The search covers 8 crystals that contain selenium, with the goal of an effective electron mass of 0.051 mₑ to within 0.009 mₑ. Candidates are calculated one by one with r2SCAN as implemented in the unnamed code.

The following table summarizes the minimum direct gap of the candidates, as obtained in earlier calculations.

```json
[
  {"candidate": "Zn4Te2SeS", "structure": "P3m1", "minimum direct gap (eV)": 0.96},
  {"candidate": "Al2Ag2TeSe3", "structure": "C2", "minimum direct gap (eV)": 1.69},
  {"candidate": "Cd4Te2SeS", "structure": "P3m1", "minimum direct gap (eV)": 0.58},
  {"candidate": "AlAuSe2", "structure": "I-42d", "minimum direct gap (eV)": 0.62},
  {"candidate": "Mg7ZnSe8", "structure": "Cmmm", "minimum direct gap (eV)": 1.80},
  {"candidate": "RbYSeO", "structure": "Pmm2", "minimum direct gap (eV)": 1.20},
  {"candidate": "Y2Si2Se7", "structure": "C2/m", "minimum direct gap (eV)": 1.40},
  {"candidate": "Cd4HgTe4Se", "structure": "R3m", "minimum direct gap (eV)": 0.39}
]
```

Among crystals that contain selenium, a larger minimum direct gap has mostly gone with a larger effective electron mass in earlier results, and the search makes use of this.

For the first candidate, Zn4Te2SeS, the calculated effective electron mass is 0.153 mₑ. Because the last result is too high, the search moves to a crystal with a smaller minimum direct gap, namely Cd4Te2SeS (0.58 eV). The result is 0.099 mₑ. This is too high, so the next candidate should have a smaller minimum direct gap: Cd4HgTe4Se, with 0.39 eV. It gives 0.051 mₑ. That result is within the tolerance, so this is the crystal that was sought.